Which of 12 crystals of space group Cm has a volume per atom of 14.44 Å³, within 0.70 Å³? Candidates are calculated one after another with PET-MAD-S 1.6 in UPET.

Each candidate is listed below together with its known mean atomic mass.

```json
[
  {"candidate": "TaNbW2S5O3", "mean atomic mass (u)": 71},
  {"candidate": "Ti2RuWO8", "mean atomic mass (u)": 42},
  {"candidate": "Mg3ZnCd2Hg2Se8", "mean atomic mass (u)": 87},
  {"candidate": "In4AsN3", "mean atomic mass (u)": 72},
  {"candidate": "Sn2Bi2Te5", "mean atomic mass (u)": 144},
  {"candidate": "MgSnBi2O6", "mean atomic mass (u)": 66},
  {"candidate": "Zn3HgTe3Se", "mean atomic mass (u)": 107},
  {"candidate": "InB5N6", "mean atomic mass (u)": 21},
  {"candidate": "Al3GaS6", "mean atomic mass (u)": 34},
  {"candidate": "GaAl3N4", "mean atomic mass (u)": 26},
  {"candidate": "YAl2InAs4N8", "mean atomic mass (u)": 42},
  {"candidate": "HfSi3Ge2C2", "mean atomic mass (u)": 54}
]
```

For crystals of space group Cm, earlier calculations indicate that the volume per atom is mostly larger where the mean atomic mass is higher. Candidates are selected with this in mind.

The first candidate is YAl2InAs4N8, with a volume per atom of 13.56 Å³. The result is too low. HfSi3Ge2C2, whose mean atomic mass is higher at 54 u, follows and gives 14.78 Å³. With two runs made in total, this crystal is identified as the one sought.